In this example we wanted to know at which biaxial strain in the (001) plane the in-plane stress of SiGeSn (Cm) reached −1.5 GPa, within 0.1 GPa. We answered this with MACE-MPA-0 calculations in MACE 0.3.16. We restricted ourselves to -1.6, -0.8, +0.8 and +1.6 %, because no calculations could be carried out at any other setting.

The first run, at +0.8 %, gave 0.7 GPa. At this point the value was too high. We knew that more stretching needs more tensile stress, so we chose −0.8 % as the next setting, on the side that this pointed to. It gave −0.7 GPa.

A linear estimate from the last two runs put the target near −1.71 %. We used −1.6 %, the closest setting we could take, and obtained −1.5 GPa. That result fell within the tolerance of the target, and we ended the search after three runs.